Tuning the lattice parameter c of K2Ag4S3 (C2/m) by adjusting the share of K replaced by Na

Calculations with r2SCAN, run in VASP, are used to find the share of K replaced by Na that brings the lattice parameter c of K2Ag4S3 (C2/m) to 11.58 Å, allowing 0.02 Å either way. The choice is limited, as the calculations can be carried out only at 0, 25, 50, 75 and 100 %.

Starting at 100 %, we obtain 11.20 Å. The search began at an extreme setting, and the result came out too low. That leaves settings on one side only. Trying 50 % next gives 11.44 Å. The linear estimate from the two latest runs is about 21 %. Running at 25 %, the nearest possible setting, gives 11.53 Å. A linear estimate from the last two runs points to roughly 11 %, so the next run is at 0 %, the nearest available, giving 11.59 Å. Close enough to the target of 11.58 Å, that result ends the search.